MgSc2V2Cd (Cmmm): reaching a set density by adjusting biaxial strain in the (001) plane

My target is a density of 4.580 g/cm³ for MgSc2V2Cd (Cmmm), with a tolerance of 0.006 g/cm³. I vary the biaxial strain in the (001) plane and calculate each setting with PBE in CP2K 2026.2. I have set up calculations at 0, +0.8, +1.6 and +2.4 % only. Settings between these values are not possible.

My first calculation was at 0 %. The result is 4.629 g/cm³. The value so far was too high. Since stretching a crystal usually lowers its density, I moved to +1.6 %, on the side this points to, and obtained 4.565 g/cm³. Between 0 % and +1.6 % the value must pass the target, so I calculated at +0.8 % next and got 4.596 g/cm³. The results for +0.8 % and +1.6 %, two neighbouring settings, bracket the target of 4.580 g/cm³, but both are outside the tolerance, so the search ends without a match. My closest result is 4.565 g/cm³, for +1.6 %. A straight line between the two results meets the target at about +1.21 %.

The following table gathers the runs discussed above, listed in the sequence in which I performed them.

```
strain (%),density (g/cm³)
0,4.629
1.6,4.565
0.8,4.596
```